Selecting from elemental crystals a crystal with a wanted maximum zone-centre phonon frequency without LO shift

Which of these 12 elemental crystals reaches a maximum zone-centre phonon frequency without LO shift of 144.6 cm⁻¹, within 7.0 cm⁻¹? Candidates are calculated singly with MACE-MPA-0 in MACE. From earlier calculations, the candidates have the following values of volume per atom.

| candidate | structure | volume per atom (Å³) |
|---|---|---|
| Al | hcp | 16.5 |
| Ru | P6_3/mmc | 14.0 |
| Cu | hcp | 12.0 |
| W | hcp | 16.6 |
| In | I4_1/amd | 28.2 |
| Yb | hcp | 40.3 |
| Hf | hcp | 22.4 |
| Si | diamond | 20.4 |
| Re | hcp | 15.2 |
| Ag | hcp | 18.0 |
| Rh | P6_3/mmc | 14.1 |
| Ga | Cmce | 20.2 |

Earlier results for elemental crystals show volume per atom and maximum zone-centre phonon frequency without LO shift mostly moving in opposite directions: a larger volume per atom, a lower maximum zone-centre phonon frequency without LO shift. The next candidate is chosen accordingly.

The first candidate is In, with a maximum zone-centre phonon frequency without LO shift of 108.7 cm⁻¹. The result is below the target, so we move to a smaller volume per atom and take Hf, at 22.4 Å³. Result: 68.7 cm⁻¹. The value for Hf is further off than before, against the rule of thumb. Volume per atom is not all that matters, and the search continues. Since the value is too low, W follows, its volume per atom being smaller at 16.6 Å³. It yields 142.4 cm⁻¹. This is the one looked for. It agrees with 144.6 cm⁻¹ within the tolerance.